Finding the pressure that gives SnPbTeS (P4/mmm) a chosen density

The pressure is varied for SnPbTeS (P4/mmm). The aim is a density of 7.015 g/cm³, with a tolerance of 0.030 g/cm³. VASP computes each run with revTPSS. The search is limited to the settings 0, 1, 2 and 3 GPa.

At 0 GPa, the first run yields 6.807 g/cm³. The value so far is too low. We know that pressure raises the density. The next setting is therefore 2 GPa. It gives 7.073 g/cm³. The results at 0 GPa and 2 GPa bracket the target. We try 1 GPa, which lies in between. The value is 6.945 g/cm³. The settings 1 GPa and 2 GPa are neighbours. The target 7.015 g/cm³ lies between their results. Neither result is within the tolerance. The closest is 2 GPa, with 7.073 g/cm³. A straight line between the two results reaches the target at about 1.5 GPa.